### Tuning the density of K2Se (antifluorite) through the biaxial strain in the (001) plane

Question: at which biaxial strain in the (001) plane does the density of K2Se (antifluorite) reach 2.308 g/cm³, within 0.007 g/cm³? Calculations with PET-OMAD-S in UPET 0.3.1 answer it. The only available settings are 0, +1.2, +2.4 and +3.6 %.

A first run at 0 % yields 2.366 g/cm³. The value so far is too high. Since stretching a crystal usually lowers its density, the next run uses +1.2 %, which gives 2.331 g/cm³. From the last two runs, a straight line points to about +2.0 %. Running at the nearest setting, +2.4 %, gives 2.296 g/cm³. Between the neighbouring settings +1.2 % and +2.4 % the result crosses the target 2.308 g/cm³, yet both miss the tolerance. +2.4 % is the closest, at 2.296 g/cm³, and a straight line between the two results meets the target at roughly +2.0 %.